This search targets a minimum direct gap of 6.053 eV (within 0.030 eV) for BaF2 (Pnma) by varying the thickness of a film with (001) faces. All runs use PBE in the unnamed code. For this question I was limited to 4, 8, 12 and 16 Å.

At 16 Å, the first calculation yields 5.885 eV. I began at an extreme of the setting range and obtained a value below the target. That left settings on one side only, and I continued with 8 Å, which yielded 6.059 eV. The result agrees with 6.053 eV within the tolerance, which concluded the search. In total I made two runs.